The question is which of 10 crystals that contain strontium has a formation energy of -1.770 eV/atom, within 0.100 eV/atom. It is answered by calculating the formation energy of the candidates one by one, with PBE in CP2K 2026.2. The table below gives the mean nearest-neighbour distance for each candidate, as obtained in earlier calculations.

```
candidate            mean nearest-neighbour distance (Å)
BaSr3Pb4 (Cm)                                      3.363
Sr3Zr2HfO9 (P4/mmm)                                2.249
BaSrTi2O6 (Fm-3m)                                  2.164
Sr2TiN2Cl2 (I4/mmm)                                2.413
SrCaPt6O8 (Pm-3)                                   2.148
Sr2CdP2 (Ibam)                                     2.853
Ba2Sr2Si5Sn3 (Cm)                                  2.780
SrTiSi2 (Pmc2_1)                                   2.644
Sr2NbRuO6 (C2/m)                                   2.131
BaSrPt2Sb6 (Amm2)                                  2.892
```

Among crystals that contain strontium, a larger mean nearest-neighbour distance has mostly been found together with a higher formation energy in earlier results. The search is guided by this rule.

1. The search is started with BaSrTi2O6. Its formation energy comes out as -3.100 eV/atom.
2. The value is too low. The next candidate is therefore SrTiSi2, whose mean nearest-neighbour distance of 2.644 Å is larger, and -0.273 eV/atom is found for it.
3. From the last two results, a straight line suggests a mean nearest-neighbour distance of about 2.390 Å. The candidate closest to this is Sr2TiN2Cl2, with 2.413 Å, and a value of -1.700 eV/atom is found.

This crystal is therefore the one that was looked for, and the search is complete.